**Adjusting share of Zn replaced by Cd to reach a target density for MgZn5O6 (Cm)**

This section describes a search for the share of Zn replaced by Cd at which the calculated density of MgZn5O6 (Cm) equals 5.502 g/cm³ within 0.040 g/cm³. All runs used PBE+D3 as implemented in CP2K. Runs are available at 0, 40, 60 and 100 % and at no other settings.

Starting at 100 %, we obtain 5.853 g/cm³. Since the first run was made at an extreme setting and the value obtained was too high, the remaining settings all lie on one side. Of these, 60 % is the next, and it gives 5.639 g/cm³. From the last two runs, a linear estimate puts the target at approximately 34 %. At 40 %, the closest available setting, the value is 5.479 g/cm³. This lies within the tolerance, and the search ends here.